To see where the mean nearest-neighbour distance of La2YAl3O9 (Cmmm) comes to 2.0503 Å within 0.0008 Å, I varied the biaxial strain in the (001) plane and calculated each case with SevenNet-0 in SevenNet. I can't choose the setting freely. The runs can be done at 0, +0.8, +1.6 and +2.4 % and at no other values.

At 0 %, the first result was 2.0372 Å. The last result was too low, and since stretching a crystal usually moves its atoms apart, +1.6 % was the sensible next setting. That run gave 2.0504 Å. This is close enough to 2.0503 Å, and the search ended with that run. Interpolating between the runs, exactly 2.0503 Å would be reached at about +1.588 %.